The question here is at which strain along [100] under uniaxial stress the mean nearest-neighbour distance of Zn3HgSe2S2 (Cm) reaches 2.3926 Å, within 0.0007 Å, and we answer it with r2SCAN calculations in VASP. We're limited here, because the only settings available for a run are -1.5, -0.75, 0, +0.75 and +1.5 %.

Our opening run at -0.75 % yields 2.3941 Å.
What we have so far is too high. Physics helps here: stretching a crystal usually moves its atoms apart. Following that, the next setting is -1.5 %, and it gives 2.3907 Å.
The target of 2.3926 Å lies between the results for the neighbouring settings -1.5 % and -0.75 %, and since there is nothing available between them and neither result is within the tolerance, no setting meets the target. The closest is -0.75 %, with 2.3941 Å. A straight line between the two would hit the target at about -1.08 %.